**Tuning Pb3O4 (Pbam) to a chosen mean nearest-neighbour distance by varying the strain along [010] under uniaxial stress**

This search asks which strain along [010] under uniaxial stress gives Pb3O4 (Pbam) a mean nearest-neighbour distance of 2.2419 Å, within 0.0006 Å. The calculations are done with PBEsol in GPAW. Runs can be done at 0, +1.5, +3 and +4.5 %, but not at any setting in between or beyond.

A first calculation at 0 % yields 2.2295 Å.

Physics helps here: stretching a crystal usually moves its atoms apart. As the current value is too low, we move to +3 %. The result is 2.2380 Å.

From a straight line through the two latest results, the target should be reached at about +4.4 %. Running at +4.5 %, the nearest option, gives 2.2420 Å.

That falls close enough to 2.2419 Å, and the search is done.